**Reaching a target band gap in Mg2AlCuSe4 (I-42m) by adjusting the biaxial strain in the (100) plane**

The question here is at which biaxial strain in the (100) plane the band gap of Mg2AlCuSe4 (I-42m) reaches 2.732 eV, within 0.006 eV. We answer it with HSE06 calculations in the unnamed code. The available settings are limited to -3, -1.5, 0, +1.5 and +3 %.

At +3 %, the first calculation yields 2.598 eV. The first run already used a setting at one end of the range, and its result came out too low. That leaves only the settings on one side, so the next run uses 0 %, which gives 2.715 eV.

The last step went the right way but not far enough, so we go on to -1.5 %. It gives 2.746 eV. Here the search finds no suitable setting. Neighbours -1.5 % and 0 % give results on either side of 2.732 eV, and both are outside the tolerance. The best we can do is -1.5 %, at 2.746 eV. Interpolating in a straight line between the two results, the target would be reached at about -0.8 %.